At which biaxial strain in the (001) plane does the band gap of SiO2 (I-42d) come to 5.54 eV, within 0.01 eV? This is found out here by a series of calculations with LDA, carried out in Quantum ESPRESSO. A different method, PBEsol, had been used to relax the crystal structures before these calculations were made. It should be kept in mind that runs are possible at -1, 0, +1 and +2 % and at no other settings.

A value of 5.56 eV is found in the first run, which is made at +1 %. Since the value is too high and the right direction is not yet known, a second run is made at 0 %. This gives 5.61 eV. The last step went in the wrong direction, so the next run is made on the other side, at +2 %. It gives 5.51 eV. No available setting gives a result within the tolerance. The target, 5.54 eV, falls between the results of +1 % and +2 %, which are adjacent settings. Of these, +1 % comes closest, with 5.56 eV. If a straight line is drawn between the two results, it meets the target at roughly +1.4 %.